## Tuning the strain normal to the plane of Al2PN (P3m1) by biaxial strain in the (0001) plane

The aim was to find the biaxial strain in the (0001) plane at which the strain normal to the plane of Al2PN (P3m1) came to 0.7 %, within 0.1 %. The runs used PET-OMat-S in UPET. Only a fixed set of settings was available for the simulations: -2, -1, +1 and +2 %.

A first calculation at -2 % yielded 1.2 %. The value so far was too high. Since a crystal that is stretched in a plane usually gets thinner across it, the next run used -1 %, which gave 0.7 %. That settled it. The result lay within the tolerance, and two runs had been enough.